Matching a target density within a set of crystals of three elements

The task is to identify which of 8 crystals of three elements has a density of 6.5 g/cm³, within 0.1 g/cm³. The density is calculated with PBEsol in VASP, one candidate at a time. Known values of the mean atomic mass are listed for each candidate in the table below.

| candidate | structure | mean atomic mass (u) |
|---|---|---|
| Ni2HgSn | P-3m1 | 109.2 |
| La2PN | P4/nmm | 80.7 |
| FeSO4 | Pnma | 25.3 |
| Ge3Te2S | I4/mmm | 84.2 |
| Li2HfO3 | Immm | 40.1 |
| Ge3SnTe4 | Pmmm | 105.9 |
| Sr2RuH6 | Fm-3m | 31.4 |
| Zn2SnO3 | C2 | 49.6 |

Earlier results for crystals of three elements show that those with a higher mean atomic mass mostly have a higher density. This guides the choice of candidates. The first calculation, for Zn2SnO3, gives 6.0 g/cm³. The value is below the target. A higher mean atomic mass is therefore sought, and La2PN (80.7 u) is calculated next, giving 5.8 g/cm³. With La2PN, the result moves in the opposite direction to that suggested by the rule of thumb. The mean atomic mass is clearly not all that counts, and the search continues with the remaining candidates. Since the result is too low, the search moves to a higher mean atomic mass. The candidate Ge3Te2S, whose mean atomic mass is 84.2 u, gives 5.9 g/cm³. As the result falls short of the target, the next candidate should have a higher mean atomic mass. Ge3SnTe4, at 105.9 u, is chosen and yields 6.5 g/cm³. Accordingly, this is the crystal sought, and the search is concluded.